**Identifying a crystal with a target shear modulus among crystals that contain silver**

Which of 15 crystals that contain silver has a shear modulus of 16.04 GPa, within 1.00 GPa? We calculated the shear modulus with PET-OMAD-S in UPET, one candidate at a time.

As a starting point, the table below lists the formation energy of each candidate as obtained in earlier calculations.

```
candidate	structure	formation energy (eV/atom)
Cu3Ag3Sn2	Pmm2	0.024
AlCuAg2	P4/mmm	-0.065
TaAlAgRu	F-43m	-0.112
BeAg2SiS4	P1	-0.542
Ag9Au5	P3m1	-0.007
LiAgS2	Pnnm	-0.412
AgBr	zinc blende	-0.359
GaInAg2Te4	I-4	-0.210
LaAgPb2	P4/nmm	-0.382
MgAgN	Pnma	-0.028
Ag4Au	R-3m	-0.017
Li2AgGe	F-43m	-0.343
CuAgAs2S2	Pmc2_1	-0.112
Mg4AgAu3Sb4	P-43m	-0.389
KAg3Cl4	Pm-3m	-0.744
```

For crystals that contain silver, earlier results indicate that the shear modulus is mostly higher where the formation energy is higher. The search made use of this relation.

The first candidate, TaAlAgRu, gives a shear modulus of 22.19 GPa. Since the result is too high, GaInAg2Te4, whose formation energy is lower at -0.210 eV/atom, was calculated next, giving 16.52 GPa. The result lies within the tolerance, and this crystal is therefore the one sought.